This brief looks for the pressure at which NiCuTeSe (R3m) has a lattice parameter c of 17.34 Å, to within 0.04 Å. The calculations use PBEsol and are run with SIESTA 5.4.2. For reference, the available settings are 0, 4, 8 and 12 GPa, and no others.

A first run is made at 0 GPa. The result is 17.89 Å. The value so far is too high. Since pressure usually shortens the lattice parameters, the next run moves to 4 GPa, which gives 17.53 Å. Continuing in the same direction, the next run is at 12 GPa, with a result of 17.09 Å. The last two points define a straight line that meets the target at about 7.5 GPa. At 8 GPa, the closest available setting, the value is 17.35 Å. This lies within the tolerance, so the search ends after four runs.